### Tuning the maximum zone-centre phonon frequency without LO shift of ZnCdO2 (P3m1) by biaxial strain in the (0001) plane

At which biaxial strain in the (0001) plane does the maximum zone-centre phonon frequency without LO shift of ZnCdO2 (P3m1) come to 541.8 cm⁻¹, within 2.0 cm⁻¹? Calculations with MACE-MPA-0+D3(BJ), run in MACE 0.3.16, are used to settle this. Runs are possible only at the following settings: -1, 0, +1 and +2 %.

A first calculation at 0 % yields 531.1 cm⁻¹.

Because the result is too low and one run cannot tell which way to go, -1 % is tried as a second setting, giving 541.9 cm⁻¹.

This meets the target within the allowed tolerance, and the search ends with two runs in total.

The runs, when interpolated, put the setting for exactly 541.8 cm⁻¹ at roughly -0.99 %.